## Finding the biaxial strain in its plane that gives Bi3SbTe6 (single layer) a set electron affinity

The task was to find the biaxial strain in its plane that brought the electron affinity of Bi3SbTe6 (single layer) to 5.00 eV, within 0.02 eV. Calculations were done with LDA in GPAW. The structures had been relaxed beforehand with r2SCAN. The search was limited to the settings for which runs were possible, namely 0, +0.8, +1.6 and +3.2 %.

The search began at +0.8 %, with a result of 4.88 eV. The value was below the target, and the direction was not yet known, so we tried +3.2 % next. This gave 5.18 eV.

A straight line through the last two runs reached the target at about +1.76 %. The nearest available setting was +1.6 %, which gave 4.99 eV. It was within the tolerance, so the search stopped there.